We look for the share of Ga replaced by In that brings the mean nearest-neighbour distance of AlGa3AsP3 (R3m) to 2.44 Å, within 0.01 Å, using PBE calculations in VASP. Each candidate setting must come from this list: 0, 33.3, 66.7, 83.3 and 100 %.

We start at 33.3 % and obtain 2.42 Å. We are below the target but cannot yet tell which way to move, so the next run uses 66.7 % and returns 2.47 Å. No setting meets the target. The neighbours 33.3 % and 66.7 % bracket 2.44 Å, but both miss it by more than the tolerance allows. Of the two, 33.3 % comes closest with 2.42 Å, and a straight line between them crosses the target near 47 %.